Calculations with PET-OMat-S+D3(BJ) in UPET were used to establish the biaxial strain in the (100) plane at which W2Se3S (Cm) attained a density of 8.92 g/cm³, with a tolerance of 0.04 g/cm³. The grid of settings comprised -3, -1.5, 0, +1.5 and +3 % only.

The search began at −1.5 %, where the value was 9.28 g/cm³. The result was too high. It is known that stretching a crystal usually lowers its density. The search therefore moved to +1.5 %, and this run gave 8.91 g/cm³. With this result inside the tolerance, the search ended. Between the runs, interpolation gave about +1.42 % as the setting for exactly 8.92 g/cm³.